### Which thickness of a film with (11-20) faces gives HfTiSbP (P6_3mc) the wanted surface energy

This exercise finds the thickness of a film with (11-20) faces giving HfTiSbP (P6_3mc) a surface energy of 1.072 J/m², within 0.020 J/m². All runs are PBE calculations in VASP. The choice of settings is limited to 3.7, 5.6, 7.5 and 9.3 Å.

A first run at 5.6 Å returns 1.475 J/m². This is too high, and one run does not show which way to go. A second run at 7.5 Å gives 1.490 J/m².

The result moved away from the target, so we switch to 3.7 Å on the other side and get 1.065 J/m². This falls within the tolerance. The search is complete after three runs.